Finding the number of layers that gives InS (R-3m) a chosen electron affinity

The number of layers is varied until the electron affinity of InS (R-3m), calculated with LDA in GPAW, lies within 0.02 eV of 5.02 eV. The crystal structures come from an earlier relaxation with HSE06+D3. The choice is limited to 1, 2, 3 and 4 layers, since runs are possible only there.

The search starts at 4 layers, which gives 5.07 eV. At the first setting, which lies at one end of those available, the value is too high. It follows that the next candidate is 2 layers. This run gives 4.95 eV. The runs at 2 layers and 4 layers lie on either side of the target. At 3 layers, between them, the value is 5.03 eV. This is within the tolerance, so the search ends after three runs.